**A wanted bulk modulus among crystals that contain indium**

Question: which of 12 crystals that contain indium reaches a bulk modulus of 189 GPa, within 6 GPa? I answer it one calculation at a time, with PET-MAD-S 1.6+D3(BJ) in UPET. Earlier calculations give the formation energy of each candidate:

```
candidate,structure,formation energy (eV/atom)
YSc2InN4,R3m,-1.65
Lu2ScInN4,R3m,-1.68
Sc2InBiTe6,Pm,-0.87
GaInSeS,Cm,-0.72
YIn2N3,P-3m1,-0.72
In3CuP2Te2,P-4m2,-0.34
ScInN2,R3m,-1.03
ZnInAsSe,R3m,-0.56
Sc2In2N3F3,C2,-2.03
Ga2InSb3,P3m1,-0.18
GaIn3P4,P-43m,-0.38
Sc2GaIn3N6,Cm,-0.77
```

My choice follows earlier results for crystals that contain indium, in which the bulk modulus is mostly lower where the formation energy is higher.

First candidate: ZnInAsSe. Result: 58 GPa. Too low a result was obtained, and the next candidate, Lu2ScInN4, was picked for its lower formation energy of -1.68 eV/atom. Its result is 187 GPa. So this is the one, and I stop here.